To find the biaxial strain in the (0001) plane at which the volume per atom of Sb (R-3m) is 29.487 Å³, within 0.020 Å³, I ran a series of calculations with PET-OMAD-S in UPET 0.3.1. Bear in mind that the calculations can be set up at -1.5, -1, -0.5 and 0 % and at no other settings.

The first setting was -0.5 %, with a result of 29.619 Å³. The value so far was too high, and since stretching a crystal usually gives it more volume, the next setting had to lie on the side that corrects this. I chose -1 %, which gave 29.475 Å³. Since this lies within the tolerance, the search was complete after two runs.